We look for the biaxial strain in the (001) plane that gives C (diamond) a volume per atom of 5.446 Å³, to within 0.020 Å³, using r2SCAN in VASP. The setup allows runs at -2, -1, 0, +1 and +2 % and at no other settings.

Starting point 0 %. Result: 5.655 Å³. The value so far is too high. Since stretching a crystal usually gives it more volume, the next run moves to -2 %, which gives 5.456 Å³. The result falls within the tolerance, and the search ends.